Among 9 point defects in crystals that contain selenium, one with a change in volume per atom of -2.013 % within 0.100 % is sought. PBE+D3(BJ) calculations in the unnamed plane-wave code, one candidate at a time. Each candidate's distance to the site's neighbours is already known from earlier calculations:

```
candidate	crystal structure	defect	mean distance to neighbours (Å)
ZrSeS	P3m1	I-doped, cell of 27 atoms	2.96
Hf4SeS7	P3m1	P-doped, cell of 36 atoms	2.53
Zr3Se4S2	P-3m1	N-doped, cell of 36 atoms	2.08
Sb2Se3	Pnma	Bi-doped, cell of 40 atoms	3.05
VSe2	CdI2 type	Cl-doped, +1.5% biaxial strain in the (0001) plane, cell of 24 atoms	2.49
VWSe2S2	P3m1	Nb-doped, cell of 24 atoms	2.50
PtSnSe3S	P3m1	Sb-doped, cell of 24 atoms	2.66
TaWSe2S2	P3m1	As-doped, cell of 24 atoms	2.56
ZrTiSe2S2	P3m1	I-doped, cell of 36 atoms	2.95
```

Among point defects in crystals that contain selenium, those with a larger distance to the site's neighbours have mostly had a larger change in volume per atom in earlier results, which guides the search.

1. First candidate: As-doped TaWSe2S2, -0.574 %.
2. The result is too high, which points to a smaller distance to the site's neighbours. The next candidate is therefore N-doped Zr3Se4S2, with a distance to the site's neighbours of 2.08 Å, and it gives -1.966 %.

Close enough to -2.013 %, so this is the crystal sought.